## Search over thickness of a film with (11-20) faces for a set mean nearest-neighbour distance in TaNbC2 (P-6m2)

We want the thickness of a film with (11-20) faces that brings the mean nearest-neighbour distance of TaNbC2 (P-6m2) to 2.140 Å, give or take 0.002 Å. Calculations with MACE-MPA-0, run in MACE 0.3.16, are used to find it. Only 4.7, 6.2, 7.8 and 9.3 Å are on offer as run settings.

A first calculation at 7.8 Å comes out at 2.165 Å. As the value is too high and a single run gives no direction, the next run is at 4.7 Å. It comes out at 2.128 Å.

The target lies between the results at 4.7 Å and 7.8 Å, so the next run is at 6.2 Å, between the two. It gives 2.140 Å. Inside the tolerance, so no further runs are needed. Three runs in all.